The task: find the biaxial strain in the (001) plane that gives AlB2N3 (Cm) a density of 2.86 g/cm³, within 0.01 g/cm³. We calculate with LDA in SIESTA 5.4.2. The runs exist for -1, 0, +1 and +2 %, and for no other settings.

Run one uses −1 % and yields 3.03 g/cm³.

Our current result is too high. Because stretching a crystal usually lowers its density, we choose 0 % next. That run gives 2.97 g/cm³.

A straight line through the last two runs reaches the target at about +1.8 %. The nearest available setting is +2 %. It gives 2.87 g/cm³.

We are within the tolerance now, and the search stops after three runs.